# Finding the biaxial strain in the (0001) plane at which Si3C (R3m) has the mean nearest-neighbour distance we want

Which biaxial strain in the (0001) plane brings the mean nearest-neighbour distance of Si3C (R3m) to 2.037 Å? We accept anything within 0.001 Å. To find out, we run MACE-MPA-0 in MACE 0.3.16. Nothing between the listed points is computed. The available settings are -2.4, -1.2, 0, +1.2 and +2.4 %.

First try: +1.2 %. That gives 2.030 Å. The value came out too low. What we know is that stretching a crystal usually moves its atoms apart. So +2.4 % is the sensible next step. It gives 2.037 Å. That is close enough to the target. The search took two runs.